At what biaxial strain in the (001) plane does the mean nearest-neighbour distance of Ga3Fe (P4_2/mnm) reach 2.3637 Å, within 0.0020 Å? Calculations with PET-OMat-S in UPET answer this. Each run must use one of the listed settings. These are -1.2, 0, +1.2 and +2.4 %.

We start at 0 %. The result is 2.3790 Å. We know that stretching a crystal usually moves its atoms apart. The current value is too high. This points to −1.2 % as the next setting. The result is 2.3639 Å. It meets the tolerance. In total the search took two runs.